## Density of RuRe (P3m1) as a function of biaxial strain in the (0001) plane

Using VASP 6.6.1 with PBEsol, runs for RuRe (P3m1) at different values of biaxial strain in the (0001) plane are made until the density comes within 0.070 g/cm³ of 17.834 g/cm³. Only -3, -1.5, 0, +1.5 and +3 % are available as settings for the runs.

The search starts at 0 %, which gives 17.112 g/cm³. Result too low at this point. It is known that stretching a crystal usually lowers its density. Following that, −1.5 % was tried and gave 17.479 g/cm³. The target should fall at about −3.0 %, going by a straight line through the last two runs. −3 % is the nearest available choice and gives 17.866 g/cm³. This meets the tolerance. Search finished.